In this section I look among 13 films with (0001) faces for one whose surface energy is 1.81 J/m², to within 0.07 J/m². Each candidate was calculated in turn with LDA, using VASP. For each candidate I already have the mean nearest-neighbour distance from previous calculations, which the following table lists.

```
candidate,crystal structure,film,mean nearest-neighbour distance (Å)
Ti3Sn(0001),P6_3/mmc,9.4 Å,2.743
Ni3Sn(0001),P6_3/mmc,8.4 Å,2.485
Mn3Ga(0001),P6_3/mmc,6.1 Å,2.356
AlCoW(0001),P3_112,8.5 Å,2.473
Ti3Pb(0001),P6_3/mmc,4.7 Å,2.703
TaSi(0001),P6_3/mmc,19.7 Å,2.435
Si3N4(0001),P6_3/m,7.2 Å,1.673
GaP(0001),R-3m,18.9 Å,2.292
La3Sc(0001),P6_3/mmc,5.7 Å,3.246
Te(0001),P3_221,21.8 Å,2.880
Pb(0001),hcp,8.8 Å,3.410
In3Ni2(0001),P-3m1,10.5 Å,2.592
LiHg3(0001),P6_3/mmc,4.7 Å,3.022
```

To choose among the candidates, I rely on a trend seen in earlier results for films with (0001) faces: where the mean nearest-neighbour distance is larger, the surface energy is mostly lower.

The search starts with AlCoW(0001). Its surface energy is 2.10 J/m². As the value is too high, I went on to In3Ni2(0001), whose mean nearest-neighbour distance of 2.592 Å is larger. The calculation gives 1.30 J/m². From the last two results, a linear estimate gives a mean nearest-neighbour distance of about 2.516 Å for the target. The candidate left with the closest mean nearest-neighbour distance is Ni3Sn(0001) (2.485 Å), and it gives 1.80 J/m². With this, I have found the crystal sought. The search took three runs.